The aim is a crystal among 10 films with (100) faces whose minimum direct gap is 0.698 eV, within 0.060 eV. The minimum direct gap is obtained with PBE+D3 in SIESTA 5.4.2 for one candidate after another.

For each candidate, the mean nearest-neighbour distance is known from earlier calculations:

```
candidate       crystal structure                    film  mean nearest-neighbour distance (Å)
CdSO4(100)                 Pmn2_1                   6.6 Å                               1.6345
SnO2(100)                       –  11 Å, O at the surface                               2.0802
AlGa4As4P(100)              I-4m2                   6.0 Å                               2.4543
MgPbO2(100)                P4/nmm                   9.6 Å                               2.1279
CaHgF4(100)                  Cmmm                  10.9 Å                               2.2645
NaZnP(100)                 P4/nmm                  10.0 Å                               2.5793
ZnSnO3(100)                  C2/m                  12.6 Å                               1.9868
SiGeO4(100)                  Cmmm                  12.3 Å                               1.7925
AgP2(100)                  P2_1/c                  11.3 Å                               2.2955
LaSbO4(100)                  Pbcn                   8.1 Å                               2.0684
```

Earlier data on films with (100) faces show that the minimum direct gap is mostly smaller where the mean nearest-neighbour distance is larger. This holds for films with (100) faces and directs the search. The first candidate is AlGa4As4P(100), with a minimum direct gap of 0.820 eV. The result exceeds the target. NaZnP(100), whose mean nearest-neighbour distance is larger at 2.5793 Å, follows and gives 0.672 eV. The search ends with this crystal, which meets the target of 0.698 eV after two runs.